We want to find the pressure at which the lattice parameter c of AgAsSe2 (R-3m) comes to 19.59 Å, to within 0.01 Å, and use PBE calculations in the unnamed code for this purpose. It is worth keeping in mind that the runs are limited to a fixed set of settings, namely 0, 0.5, 1, 1.5 and 2 GPa.

The first run, at 0 GPa, gives 19.65 Å. Our current result is too high. We know from physics that pressure usually shortens the lattice parameters. This points to 0.5 GPa as the next setting, and the calculation gives 19.59 Å. The result therefore meets the target of 19.59 Å within the tolerance, and we end the search.